From a set of 14 crystals of space group R3m, a crystal with a maximum zone-centre phonon frequency without LO shift of 351.40 cm⁻¹, within 20.00 cm⁻¹, is to be found. For this, PBEsol calculations in VASP are carried out on one candidate after another. Earlier calculations provide the bulk modulus for every candidate. These values are given in the following table.

| candidate | bulk modulus (GPa) |
|---|---|
| MgCdSe2 | 49.86 |
| Ga3B2P5 | 104.91 |
| ScCdSbS | 44.95 |
| CdPbSeS | 66.58 |
| AlTlAsP | 62.84 |
| Ga5Sb2As2P | 62.27 |
| AgBiPI | 54.48 |
| GaHgSbSe | 50.58 |
| TiMoN | 243.74 |
| SrZrO2 | 75.65 |
| SiC | 221.60 |
| Mg2PCl | 32.97 |
| Al5Sb3P2 | 62.56 |
| Ga4InP5 | 80.17 |

Earlier results show a trend for crystals of space group R3m: those with a higher bulk modulus mostly have a higher maximum zone-centre phonon frequency without LO shift. Candidates are chosen with this in mind. The search starts with SrZrO2, for which the calculation gives 536.41 cm⁻¹. Since the value exceeds the target, the next candidate should have a lower bulk modulus. The calculation for ScCdSbS, whose bulk modulus is 44.95 GPa, gives 341.45 cm⁻¹. This lies within the tolerance, and the crystal is accordingly the one being looked for.